Exercise: at which share of Zn replaced by Al does the linear thermal expansion coefficient at 300 K of ZnRh (CsCl type) reach 10.7 ×10⁻⁶/K, within 0.1 ×10⁻⁶/K? We answer this with PBEsol calculations in VASP 6.6.1. Consider only 0, 25, 50, 75 and 100 %, since runs at any other setting are not possible here.

The run at 75 % returns 8.7 ×10⁻⁶/K. The result falls short of the target. With only one run the direction is unknown, so we calculate at 50 % as well and obtain 9.1 ×10⁻⁶/K.

The value moved toward the target but did not reach it, so we continue to 25 %. The result is 9.9 ×10⁻⁶/K. Drawing a straight line through the last two results puts the target near 0 %. The closest setting available is 0 %. It gives 10.7 ×10⁻⁶/K. The result is within the tolerance of the target value, so no further run is needed. The search took four runs.